This problem asks for the share of Ga replaced by Al that brings the formation energy of Ga2O3 (C2/m) to -2.3559 eV/atom, within 0.0600 eV/atom. Each run is a MACE-MPA-0+D3(BJ) calculation in MACE 0.3.16. The settings for which runs can be made are limited to 0, 25, 50, 75 and 100 %. Values between or beyond these cannot be calculated.

At 50 %, the first calculation yields -2.6387 eV/atom. As the value falls short of the target and one point gives no direction, a second calculation is carried out at 75 %. It yields -2.9290 eV/atom.

A linear estimate from the last two results places the target at about 26 %. The closest setting available, 25 %, gives -2.3757 eV/atom. This is within the tolerance, and the search ends here.

The following table records each of the runs described above, in the order in which they were made.

| share replaced (%) | formation energy (eV/atom) |
|---|---|
| 50 | -2.6387 |
| 75 | -2.9290 |
| 25 | -2.3757 |